The question is which of 12 crystals that contain indium has a shear modulus of 29.63 GPa, within 3.00 GPa. Candidates were calculated one after another with PET-OMAD-S using UPET.

Values of the mean nearest-neighbour distance, obtained in earlier calculations, are available for all candidates and are listed below.

| candidate | mean nearest-neighbour distance (Å) |
|---|---|
| AlGa3In2N6 (P3m1) | 1.9623 |
| Zn3In2Si3N8 (Pm) | 1.8450 |
| AlInTl2Se4 (I-42m) | 2.6705 |
| AlIn2Cu3O6 (C2/m) | 1.8970 |
| InAg2Au (P3m1) | 2.8690 |
| GaInPt (half-Heusler) | 2.6733 |
| Sc4AlInSb6 (Cm) | 2.7645 |
| LiGaInPt (F-43m) | 2.7358 |
| AlIn5P6 (P31m) | 2.4690 |
| LiIn2Ru (Heusler) | 2.7836 |
| Ga3In2Sb2As3 (Imm2) | 2.5671 |
| Y2AlInN4 (P3m1) | 2.0839 |

The selection was guided by earlier results for crystals that contain indium, in which a larger mean nearest-neighbour distance is mostly accompanied by a lower shear modulus.

The first candidate is AlInTl2Se4, whose shear modulus was calculated as 13.97 GPa. Too low a result led to the choice of a crystal with a smaller mean nearest-neighbour distance, namely AlIn5P6 (2.4690 Å), which yielded 31.08 GPa. The target is met by AlIn5P6, at 31.08 GPa.